Calculations with LDA in SIESTA 5.4.2 are used to locate the strain along [11-20] under uniaxial stress at which Ga8Te2Se5S (P3m1) has a minimum direct gap of 0.228 eV, within 0.005 eV. The structures were taken from an earlier relaxation with PBE+D3(BJ). Calculations are available only at -1.5, -1, -0.5 and 0 %.

The search starts at 0 %, where the result is 0.263 eV.

A value that is too high at the extreme setting of the range leaves only one direction open. The search continued with −0.5 % and obtained 0.230 eV. This meets the target 0.228 eV within the tolerance, and no further run is needed.